The Fermi velocity of CoNiPt2 (P3m1) depends on the biaxial strain in the (0001) plane, and the task is to find the setting at which it equals 3.303 ×10⁵ m/s within 0.020 ×10⁵ m/s. All calculations use PBEsol in GPAW. It should be kept in mind that the runs are restricted to the settings -3, -1.5, 0, +1.5 and +3 %.

The search begins at 0 %, where the result is 3.204 ×10⁵ m/s. Because the result is too low and a single run cannot reveal the direction to take, a further calculation follows at +3 %. It gives 3.008 ×10⁵ m/s. A linear estimate from the last two points puts the target at roughly -1.5 %. The next run is therefore made at -1.5 %, the nearest available setting, and gives 3.314 ×10⁵ m/s. With this result the target of 3.303 ×10⁵ m/s is met within the tolerance, and the search ends.

All runs described in this section appear in the following table, listed in the sequence in which they were made.

| strain (%) | mean Fermi velocity (×10⁵ m/s) |
|---|---|
| 0 | 3.204 |
| 3 | 3.008 |
| -1.5 | 3.314 |